For a set of 9 crystals of four elements, a candidate with a band gap of 3.1 eV, within 0.1 eV, was sought. The calculations were performed with VASP 6.6.1 and SCAN, one candidate at a time. The following table gives the known mean atomic mass for each candidate.

```
candidate,mean atomic mass (u)
Mg4SiPbO8 (F-43m),33
NaAsCO (R3m),31
AlGaInAs3 (Imm2),73
AlAuAsCl (R3m),84
TaNbCN (Pmm2),75
Pd2Pt2GeSn (Pmmm),132
In3AsPN (Imm2),77
Sr2TiSnO6 (Fm-3m),44
HfCo6SiGe5 (P6mm),71
```

Candidates were selected with the help of earlier results for crystals of four elements, which show that a higher mean atomic mass mostly coincides with a smaller band gap.

1. Initially, Pd2Pt2GeSn was calculated, and its band gap was found to be 0.0 eV.
2. Since the value fell short of the target, AlGaInAs3, with a lower mean atomic mass of 73 u, was calculated next, yielding 0.8 eV.
3. As the value was too low, NaAsCO was taken next because of its lower mean atomic mass of 31 u. A value of 3.1 eV was obtained.

With this value, the crystal sought was found, and no further candidates were examined.